**A target longitudinal speed of sound among crystals of two elements**

Among 16 crystals of two elements, which one reaches a longitudinal speed of sound of 7.166 km/s within 0.200 km/s? The longitudinal speed of sound is calculated for a single candidate at a time, using LDA in Quantum ESPRESSO 7.5.

The mean atomic mass of each candidate is already known and is listed below.

```json
[
  {"candidate": "CdF2", "structure": "fluorite", "mean atomic mass (u)": 50.14},
  {"candidate": "NbAs", "structure": "WC type", "mean atomic mass (u)": 83.91},
  {"candidate": "WO3", "structure": "P6/mmm", "mean atomic mass (u)": 57.96},
  {"candidate": "SiGe", "structure": "zinc blende", "mean atomic mass (u)": 50.36},
  {"candidate": "AuBr", "structure": "rock salt", "mean atomic mass (u)": 138.44},
  {"candidate": "ZnTe", "structure": "wurtzite", "mean atomic mass (u)": 96.49},
  {"candidate": "HgTe", "structure": "wurtzite", "mean atomic mass (u)": 164.09},
  {"candidate": "CaH2", "structure": "fluorite", "mean atomic mass (u)": 14.03},
  {"candidate": "Mg3Sb", "structure": "Cu3Au type", "mean atomic mass (u)": 48.67},
  {"candidate": "ZrN", "structure": "rock salt", "mean atomic mass (u)": 52.62},
  {"candidate": "LiBr", "structure": "rock salt", "mean atomic mass (u)": 43.42},
  {"candidate": "SiSn", "structure": "Pmma", "mean atomic mass (u)": 73.40},
  {"candidate": "AlPd", "structure": "CsCl type", "mean atomic mass (u)": 66.70},
  {"candidate": "LiF", "structure": "rock salt", "mean atomic mass (u)": 12.97},
  {"candidate": "BaCl2", "structure": "fluorite", "mean atomic mass (u)": 69.41},
  {"candidate": "SnS", "structure": "rock salt", "mean atomic mass (u)": 75.38}
]
```

For crystals of two elements, earlier results suggest that the longitudinal speed of sound is mostly lower where the mean atomic mass is higher. We let this guide the search. We start with HgTe, which gives 2.865 km/s. To bring the result up, we choose AlPd, whose mean atomic mass is lower at 66.70 u. The calculation gives 5.682 km/s. A linear estimate from the last two results places the target near a mean atomic mass of 15.39 u. The closest remaining candidate is CaH2, at 14.03 u, which gives 7.153 km/s. So this is the crystal in question, and no further candidates need to be checked.